So, for Sr2MnFeO6 (Fm-3m), we're looking for the pressure where the maximum atomic spin moment comes out at 2.91 μB, within 0.01 μB. Each run is a PBEsol calculation in VASP 6.6.1. Just so it's clear where the structures come from, they had been relaxed with PBE beforehand, not with the method used for these values. Before guessing, remember that the setting can only be 0, 2.5, 5 and 7.5 GPa, because those are the runs we are able to do.

At 5 GPa, the first calculation comes out at 2.88 μB.

This falls short of the target. One result alone doesn't tell us which way to go, so a second run at 2.5 GPa follows and gives 2.91 μB.

So 2.5 GPa is our answer, with 2.91 μB, found in two runs.